We search for the pressure that brings the lattice parameter c of Al2PN (P3m1) to 5.689 Å within 0.004 Å, using HSE06 in VASP. The available runs cover 0, 2.5, 5 and 7.5 GPa and no settings in between.

The search begins at 0 GPa, which gives 5.747 Å. The current result is too high, and pressure usually shortens the lattice parameters. The search therefore tries 2.5 GPa next and obtains 5.717 Å. A straight line through the last two runs reaches the target at about 4.8 GPa. The nearest available setting is 5 GPa, which gives 5.691 Å. This lies within the tolerance around the target of 5.689 Å, so the search stops after three runs.